Using r2SCAN in VASP, we go through 8 crystals of space group Fm-3m one by one, looking for a formation energy of -1.0830 eV/atom within 0.1000 eV/atom.

For each candidate, the mean nearest-neighbour distance from earlier calculations is as follows.

| candidate | mean nearest-neighbour distance (Å) |
|---|---|
| Ba2ZrSnO6 | 2.250 |
| Ni7Sb | 2.542 |
| K2AuPCl6 | 2.667 |
| Sr2CrGeO6 | 2.059 |
| Pd7Sb | 2.803 |
| Pt7Sb | 2.825 |
| ZrHfCd2O6 | 2.203 |
| Pd3Sn | 2.758 |

To pick the next candidate, it helps that in earlier results for crystals of space group Fm-3m, those with a larger mean nearest-neighbour distance mostly had a higher formation energy. The search begins with Pt7Sb. Its formation energy is -0.1037 eV/atom. Being too high, this points towards a smaller mean nearest-neighbour distance. The candidate K2AuPCl6, with a mean nearest-neighbour distance of 2.667 Å, gives -1.1246 eV/atom. With that, the crystal we were after is found, after two runs.